For 8 crystals that contain titanium, the degree of spin polarisation near the Fermi level is calculated with PBE in SIESTA 5.4.2, candidate by candidate, until one reaches 82.0 % within 3.0 %. These calculations start from structures relaxed with another method, LDA. Already known for every candidate is the mean atomic mass, listed here:

| candidate | mean atomic mass (u) |
|---|---|
| Sr2TiMnSe6 (Fm-3m) | 75.2 |
| TiGaO3 (R3c) | 33.1 |
| ScTiO3 (R3c) | 28.2 |
| TiTaO4 (P-4m2) | 48.8 |
| HfTiFe2O6 (R3) | 43.4 |
| TiAlO3 (R3c) | 24.6 |
| TiNbO4 (P-4m2) | 34.1 |
| Sr2TiMnS6 (Fm-3m) | 47.0 |

Among crystals that contain titanium, a higher mean atomic mass mostly goes with a lower degree of spin polarisation near the Fermi level, according to earlier results. This guides the choice of candidates.

1. First calculated is Sr2TiMnSe6. Its degree of spin polarisation near the Fermi level comes out as 27.7 %.
2. The result is too low, so the next candidate has a lower mean atomic mass: TiTaO4, with 48.8 u. It gives 82.5 %.

The value meets the target 82.0 % within the tolerance, so this crystal is the result of the search.